### Pressure as a control on the mean nearest-neighbour distance of Cu5W (P6_322)

I sought the pressure at which the mean nearest-neighbour distance of Cu5W (P6_322) comes to 2.5385 Å with a tolerance of 0.0020 Å, running r2SCAN calculations in VASP 6.6.1 at several settings. Calculations are available only at the following settings: 0, 3, 6, 9 and 12 GPa.

A first calculation at 9 GPa yields 2.5273 Å. The search has so far produced a value that is too low. As pressure usually brings the atoms closer together, the setting to try next is 6 GPa. Its result is 2.5389 Å. That is close enough to 2.5385 Å, and the search is complete.